We look for a crystal with a Debye temperature of 345.89 K, within 9.00 K, among 12 crystals of space group P-6m2 that contain tin. Each candidate is calculated separately with PBEsol, using the unnamed code.

Earlier calculations provide the mean nearest-neighbour distance for every candidate. These values are collected in the following table.

| candidate | mean nearest-neighbour distance (Å) |
|---|---|
| CuAuSn2 | 2.64 |
| InCu6Sn | 2.59 |
| RbSn2AsBr2 | 3.11 |
| InNi6Sn | 2.52 |
| Ti4InSnC2 | 2.33 |
| Cu3Pd3Sn2 | 2.68 |
| Ni3Cu3Sn2 | 2.56 |
| InAg6Sn | 2.91 |
| AgSn3 | 3.04 |
| Ni2SnBi | 2.56 |
| InCu2Sn | 2.58 |
| In2Ni3Sn | 2.60 |

Previous work on crystals of space group P-6m2 that contain tin indicates that a larger mean nearest-neighbour distance usually accompanies a lower Debye temperature. This relation helps decide which candidate to try next.

The first candidate is RbSn2AsBr2, and its Debye temperature comes out as 171.03 K. The value is below the target. The next candidate therefore has a smaller mean nearest-neighbour distance: Cu3Pd3Sn2, at 2.68 Å, gives 289.93 K. A straight line through the last two results puts the target at a mean nearest-neighbour distance of about 2.48 Å. Of the candidates left, InNi6Sn (2.52 Å) comes nearest, and it gave 388.50 K. Joining the last two results with a straight line points to a mean nearest-neighbour distance of about 2.59 Å. Among those still untried, InCu6Sn (2.59 Å) is nearest, and its result is 306.05 K. The result lies below the target, so the next choice is Ni3Cu3Sn2, with a smaller mean nearest-neighbour distance of 2.56 Å. This gives 347.50 K. This is the crystal the search was looking for, so no further candidates need to be checked.